# Search for a target effective electron mass among crystals of three elements

Among 14 crystals of three elements, one with an effective electron mass of 0.52 mₑ, to within 0.07 mₑ, is sought. Each candidate is calculated in turn with LDA (VWN) in FLEUR. The crystal structures were relaxed beforehand with PBEsol.

Earlier calculations give the band gap for every candidate, as listed below.

```
candidate                  band gap (eV)
Mg3ZnO4 (Pm-3m)                     2.26
K2PdF6 (Fm-3m)                      2.09
Rb2PdF6 (Fm-3m)                     2.18
Cd2HgF6 (P-3m1)                     1.68
LaTaO4 (P-4m2)                      1.92
CaLiH3 (cubic perovskite)           0.93
Sr3PbS4 (Pm-3m)                     1.34
MgTiO3 (R3m)                        2.17
ZrPtGe (half-Heusler)               1.25
BaMg2Sb2 (P-3m1)                    0.83
BaLiAs (P-6m2)                      0.49
AlBi3O6 (R3)                        2.17
Mg2HgO3 (P-3m1)                     0.76
HfSi5N8 (F-43m)                     3.16
```

Earlier data on crystals of three elements show that the effective electron mass is mostly larger where the band gap is larger. This holds for crystals of three elements and directs the search. K2PdF6 comes first and gives an effective electron mass of 1.96 mₑ. The target lies below this value, so BaLiAs, at a smaller band gap of 0.49 eV, is calculated next: 0.12 mₑ. Linear estimation places the target at a band gap near 0.84 eV. Among the candidates left, BaMg2Sb2 lies nearest, at 0.83 eV, and its result is 0.32 mₑ. The last two results, joined by a straight line, point to a band gap of about 1.17 eV. ZrPtGe, at 1.25 eV, is the closest left and gives 1.13 mₑ. A straight line through the last two points suggests a band gap of about 0.93 eV, so CaLiH3, with 0.93 eV, is next. It gives 0.46 mₑ. The search ends with this crystal, which meets the target of 0.52 mₑ after five runs.